The target is an ionisation energy of 4.62 eV, within 0.04 eV, and the candidates are 9 films that contain gallium. Calculations with PBEsol in VASP 6.6.1 are run for one of them at a time.

Before choosing, we list the band gap of each candidate, which earlier calculations have already provided.

```
candidate	crystal structure	film	band gap (eV)
Ga5As2P3(100)	C2	13.1 Å	0.92
AlGaInN3(010)	Cm	6.5 Å	1.25
AlGaIn2P4(010)	Cm	10.0 Å	1.37
Al2GaP3(11-20)	P3m1	9.7 Å	0.88
Ga3In2As5(100)	C2	18.5 Å	0.84
Ga3As2P(100)	Imm2	7.9 Å	0.96
GaIn2Sb2As(100)	Imm2	8.8 Å	0.74
Al2GaAs3(11-20)	P3m1	6.0 Å	0.20
VGaC2(11-20)	R3m	6.6 Å	0.47
```

We are guided by earlier results for films that contain gallium, in which those with a larger band gap mostly show a higher ionisation energy. The search begins with AlGaInN3(010), whose ionisation energy turns out to be 5.55 eV. That is too high, so we turn to a crystal with a smaller band gap: VGaC2(11-20), whose band gap is 0.47 eV. It gives 4.39 eV. A straight line through the last two results puts the target at a band gap of about 0.62 eV. Of the remaining candidates, GaIn2Sb2As(100) comes nearest (0.74 eV), and it gives 4.62 eV. With this crystal the target of 4.62 eV is met, and the search ends after three runs.